### Selecting a crystal from crystals that contain aluminium by its effective electron mass

Here 11 crystals that contain aluminium are screened for an effective electron mass of 0.404 mₑ, within 0.008 mₑ. The effective electron mass of each candidate is computed separately with r2SCAN in the unnamed plane-wave code. The band gap of each candidate is known from earlier calculations. The following table lists these values.

```
candidate	band gap (eV)
AlGaBN3 (P3m1)	3.4
AlGa5N6 (P3m1)	2.6
Zn2AlGaIn2O8 (R3m)	2.0
LaYAl2O6 (P-3m1)	4.2
Al3GaInN5 (R3m)	1.5
InAlN2 (R3m)	1.2
SrZrAl2O6 (P4/mmm)	2.1
MgAl4As4Se (R3m)	1.7
ScAl3Ga2N6 (Cm)	3.5
AlInP2 (I-42d)	2.0
Al4SbAs3 (P-43m)	1.1
```

Earlier results for crystals that contain aluminium point to a relation between band gap and effective electron mass. A larger band gap mostly comes with a larger effective electron mass. The search is guided by this relation.

1. The first candidate is Al4SbAs3. Its effective electron mass comes out as 0.200 mₑ.
2. A result that is too low calls for a larger band gap. The candidate AlGa5N6 has 2.6 eV. It yields 0.209 mₑ.
3. Being below the target, this calls for a candidate with a larger band gap. LaYAl2O6, at 4.2 eV, gives 0.411 mₑ.

This crystal is therefore the one that was sought.